# Biaxial strain in the (010) plane and the effective hole mass of Si3GeO8 (C2/m)

The aim was to find the biaxial strain in the (010) plane that brings the effective hole mass of Si3GeO8 (C2/m) to 1.407 mₑ, within 0.005 mₑ. I calculated it with PBE in VASP. Calculations are possible at 0, +0.75, +1.5 and +2.25 % only, and at no other setting.

My first run was at 0 %, and the result is 1.311 mₑ. At the extreme setting used first, the result was too low. I therefore turned to the remaining side and ran +1.5 %, which gives 1.367 mₑ. Drawing a straight line through the last two points puts the target at about +2.57 %. At +2.25 %, the closest available setting, the result is 1.408 mₑ. That result lies close enough to the target of 1.407 mₑ, and the search stops after three runs.

The following table repeats each run described above, in the sequence in which it was made.

| strain (%) | hole mass (mₑ) |
|---|---|
| 0 | 1.311 |
| 1.5 | 1.367 |
| 2.25 | 1.408 |